Finding the pressure that gives Mg4Zn3O7 (R-3m) the wanted mean nearest-neighbour distance

I want to find the pressure at which Mg4Zn3O7 (R-3m) has a mean nearest-neighbour distance of 2.099 Å, to within 0.001 Å. The runs use r2SCAN in VASP. The calculations can be set up at 0, 2, 4 and 8 GPa, and at no other settings.

I start at 4 GPa, which gives 2.091 Å.

So far the result is too low. It is known that pressure usually brings the atoms closer together. That points to 0 GPa as the next setting, and it gives 2.106 Å.

A straight line through the last two runs reaches the target at about 1.9 GPa. The nearest available setting is 2 GPa, which gives 2.099 Å.

The target of 2.099 Å is now met within the tolerance, so the search ends after three runs.